### Setting shear strain between [010] and [100] to reach a chosen band gap in HfSeS (C2/m)

For HfSeS (C2/m), the question is which shear strain between [010] and [100] yields a band gap of 0.33 eV, within 0.01 eV. The answer is sought through PBE+D3(BJ) calculations performed with GPAW. The admissible settings are limited to 0, +1.2, +2.4 and +3.6 %.

A first calculation is made at +3.6 %, with the result 0.31 eV. An extreme setting was used for the first run, and the resulting value fell short of the target. The remaining settings all lie on one side of it. Of these, +1.2 % came next and gave 0.36 eV. On a linear estimate from the last two runs, about +2.6 % is required. The run at +2.4 %, closest to this, gives 0.33 eV. The target is thereby reached within the tolerance, which ends the search after a total of three runs.